Finding the pressure that gives GaIn3Se2S2 (P3m1) the wanted mean nearest-neighbour distance

Calculations with UPET 0.3.1 at the PET-MAD-S 1.6+D3(BJ) level are employed to determine the pressure at which the mean nearest-neighbour distance of GaIn3Se2S2 (P3m1) equals 2.490 Å within 0.003 Å. Because runs can be performed only at 0, 1.5, 3 and 6 GPa, the discussion that follows is confined to these settings.

The search begins at 0 GPa, where the result is 2.539 Å.

The result so far was too high, and since pressure usually brings the atoms closer together, the next run used 1.5 GPa, which gave 2.524 Å.

Drawing a straight line through the last two points suggests roughly 4.9 GPa, so the run is made at the nearest setting, 6 GPa, which yields 2.488 Å.

As this result falls within the tolerance around the target of 2.490 Å, the search stopped at this point.